Looking for the thickness of a film with (010) faces that gives Mg2SeS (Pmmn) the wanted electron affinity

This search looks for the thickness of a film with (010) faces that brings the electron affinity of Mg2SeS (Pmmn) to 3.140 eV (tolerance 0.004 eV). Calculations use optB86b-vdW in VASP. Structures come from an earlier relaxation with PBEsol. The available settings are limited to 5.3, 10.6, 16 and 21.3 Å, and the answer must be sought among these.

First run at 16 Å: 3.126 eV.

That falls short, but one run isn't enough to pick a direction. At 21.3 Å we get 3.137 eV.

This falls within the tolerance of the target, and the search ends after two runs.